### Finding the biaxial strain in the (0001) plane for a set volume per atom in Ta4RuS8 (P-3m1)

The task is to find the biaxial strain in the (0001) plane that brings the volume per atom of Ta4RuS8 (P-3m1) to 18.145 Å³, within 0.060 Å³. Each run uses PBE+D3(BJ) in VASP 6.6.1. Only the settings -1.5, 0, +1.5 and +3 % are available for this search.

The initial setting is 0 %, and the result is 17.323 Å³. The current value is too low. It is known that stretching a crystal usually gives it more volume. This points the search to +3 %, and the run there gives 18.124 Å³. This result is close enough to 18.145 Å³, and the search ends after two runs.